I want to find the biaxial strain in its plane at which Sn2TeSe (single layer) has a mean nearest-neighbour distance of 2.7795 Å, within 0.0010 Å. For this I use PBEsol in VASP 6.6.1. My calculations are limited to the following settings: 0, +1, +2 and +3 %.

At 0 % I obtain 2.7941 Å.

My first run used a setting at one end of the range, and the value came out too high. That leaves settings on one side only, so I try +2 % next, which gives 2.7790 Å.

That meets the target 2.7795 Å within the tolerance, and I stop.

For exactly 2.7795 Å, interpolation between the runs gives about +1.93 %.